Using r2SCAN in the unnamed code, we calculate the longitudinal speed of sound of 14 crystals of space group Pm that contain phosphorus one by one until a value of 4.755 km/s, within 0.090 km/s, is found.

As a starting point, the table below gives the mean nearest-neighbour distance of each candidate, taken from earlier calculations.

```
candidate      mean nearest-neighbour distance (Å)
In4As3P                                      2.603
Al2In2As3P                                   2.473
Li6AsPO8                                     1.738
Al2GaInP4                                    2.384
GaIn3As2P2                                   2.498
Al3GaP4                                      2.367
Ga4SbAsP2                                    2.408
AlGaIn2P4                                    2.412
In2AsP                                       2.585
Ga3InAs2P2                                   2.404
Ga4Sb2AsP                                    2.466
Al3In3SbAs2P3                                2.484
GaInAsP                                      2.442
Al4As3P                                      2.417
```

Among crystals of space group Pm that contain phosphorus, a larger mean nearest-neighbour distance has mostly gone together with a lower longitudinal speed of sound in earlier results, and the choice of candidates is guided by this.

The search begins with Ga3InAs2P2. Its longitudinal speed of sound is 5.244 km/s. This is too high, so a crystal with a larger mean nearest-neighbour distance comes next: GaIn3As2P2, whose mean nearest-neighbour distance is 2.498 Å. It gives 4.682 km/s. This value agrees with the target of 4.755 km/s within the tolerance, so this crystal is the one looked for.